The aim is to identify which of 8 manganese-doped crystals that contain silicon has a substitution energy of −0.26 eV, to within 0.06 eV. The substitution energy is calculated with SevenNet-l3i5 in SevenNet 0.13.0, one candidate at a time. The following table lists the distance to the site's neighbours of the candidates, taken from earlier calculations.

\begin{tabular}{lrrr}
\hline
candidate & crystal structure & defect & mean distance to neighbours (Å) \\
\hline
W3MoSi8 & P2/m & Mn-doped, cell of 24 atoms & 2.59 \\
CoNiSi4 & R-3m & Mn-doped, cell of 24 atoms & 2.35 \\
CoNi3Si8 & P4/mmm & Mn-doped, cell of 48 atoms & 2.36 \\
Ti3NbSi8 & Cm & Mn-doped, cell of 24 atoms & 2.57 \\
NiRuSi & Pm & Mn-doped, cell of 24 atoms & 2.64 \\
TiNbSi4 & F222 & Mn-doped, cell of 36 atoms & 2.83 \\
Si & I4\_1/amd & Mn-doped, cell of 32 atoms & 2.46 \\
TiSi2 & Fddd & Mn-doped, cell of 36 atoms & 2.61 \\
\hline
\end{tabular}

The choice of candidates draws on earlier results for manganese-doped crystals that contain silicon, which indicate that a larger distance to the site's neighbours mostly goes together with a higher substitution energy.

For Mn-doped W3MoSi8, the first crystal considered, the substitution energy comes out as 0.07 eV. The result is above the target, which points to a crystal with a smaller distance to the site's neighbours. For Mn-doped Ti3NbSi8, with a distance to the site's neighbours of 2.57 Å, the value obtained is 1.33 eV. This departs from the rule of thumb: the result for Mn-doped Ti3NbSi8 lies further from the target, so factors other than the distance to the site's neighbours must also play a part. Since the result exceeds the target, the next candidate is chosen with a smaller distance to the site's neighbours. This is Mn-doped CoNiSi4, with a distance to the site's neighbours of 2.35 Å, and its calculation yields −0.25 eV. The result matches the target of −0.26 eV within the tolerance, so this crystal is identified as the one sought.